# Finding the thickness of a film with (11-20) faces that gives ZnCdO2 (P3m1) a chosen band gap

I want to find the thickness of a film with (11-20) faces at which ZnCdO2 (P3m1) has a band gap of 0.60 eV, within 0.03 eV. For this I use PBEsol in SIESTA 5.4.2. For this question I work with the settings 6.7, 10.1, 13.5 and 16.8 Å only, because those are the ones at which a run can be done.

The first run, at 10.1 Å, gives 0.76 eV.

That is too high, and a single run does not tell me which way to go, so I try 13.5 Å next. This gives 0.60 eV. The result lies within the tolerance of the target, so I am done after two runs.